### Search over biaxial strain in its plane for a prescribed band gap of GeSn2Se6 (single layer)

To identify the biaxial strain in its plane giving a band gap of 0.52 eV (tolerance 0.01 eV) for GeSn2Se6 (single layer), we performed PBEsol calculations in GPAW 26.7.0 at several settings. Runs are available at 0, +1.5, +3 and +6 % and at no other settings.

At 0 %, the calculated value is 0.45 eV. Since the first run was made at an extreme setting and the value obtained was too low, the remaining settings all lie on one side. Of these, +3 % is the next, and it gives 0.58 eV. The last two values, joined by a straight line, point to about +1.6 %. Since +1.5 % is the closest available setting, it was used next and gives 0.52 eV. With the target of 0.52 eV now matched within the tolerance, the search ends after three runs.

All runs described above are summarised below, in the order in which they were performed.

<table>
<tr><th>strain (%)</th><th>band gap (eV)</th></tr>
<tr><td>0</td><td>0.45</td></tr>
<tr><td>3</td><td>0.58</td></tr>
<tr><td>1.5</td><td>0.52</td></tr>
</table>